Choosing a crystal with a set longitudinal speed of sound from a group of crystals of three elements

The question was which of 11 crystals of three elements would reach a longitudinal speed of sound of 5.2 km/s, to within 0.1 km/s. To answer it, the longitudinal speed of sound was calculated for one candidate after another with MACE-MPA-0, using MACE 0.3.16. The following table gives the mean nearest-neighbour distance of the candidates, which had been calculated earlier.

```
candidate	mean nearest-neighbour distance (Å)
AlInNi2 (P4/mmm)	2.624
Zr3Mo2Si3 (P6_3/mcm)	2.681
ZrHf3N4 (Pm-3m)	2.276
CoNi2Pt (C2/m)	2.531
Zn3TeO2 (Cmc2_1)	2.134
TaNb3N4 (C2/m)	2.172
ZrCrN2 (P-6m2)	2.137
Li4MgHg3 (Im-3m)	2.877
Zn6Te5Se (P31m)	2.606
Zr3HfN4 (Cmmm)	2.272
CrFeB8 (P2/m)	1.781
```

Since earlier results for crystals of three elements mostly paired a larger mean nearest-neighbour distance with a lower longitudinal speed of sound, this was used to decide which candidate to try.

I started with Zr3HfN4, which gave 7.0 km/s.

This was too high, so a crystal with a larger mean nearest-neighbour distance was chosen next: CoNi2Pt, whose mean nearest-neighbour distance was 2.531 Å. It gave 5.3 km/s.

This was the crystal that was being looked for, so the search ended.